Here the strain along [0001] under uniaxial stress serves as the setting to be tuned. The goal is a uniaxial stress of −5.69 GPa for LuSc2AlO6 (P-6m2), within 0.60 GPa, as calculated with PET-OMat-S in UPET. Each calculation must use one of the settings -3, -1.5, +1.5 and +3 %. Settings outside this list are not available.

The first run, at −1.5 %, gives −3.02 GPa. The last result was too high. The correction follows from the fact that more stretching needs more tensile stress. The next run was made at −3 %. This gave −6.05 GPa. The target was −5.69 GPa, and this result lies within the tolerance. The search therefore ends. An interpolation between the runs places the exact value of −5.69 GPa at about −2.82 %.